### Finding the share of Sb replaced by As at which AlB3Sb4 (P-43m) reaches the wanted mean nearest-neighbour distance

Goal: the share of Sb replaced by As at which the mean nearest-neighbour distance of AlB3Sb4 (P-43m) reaches 2.22 Å, within 0.01 Å. Calculations with PBEsol in GPAW 26.7.0 answer this. Calculations can be run at 0, 25, 50, 75 and 100 % and at no other settings.

Run 1 at 25 % gives 2.25 Å. The value is too high. With one run the direction is unknown, so we try 50 %, which gives 2.22 Å. That lies within tolerance of the target of 2.22 Å. The search ends after two runs.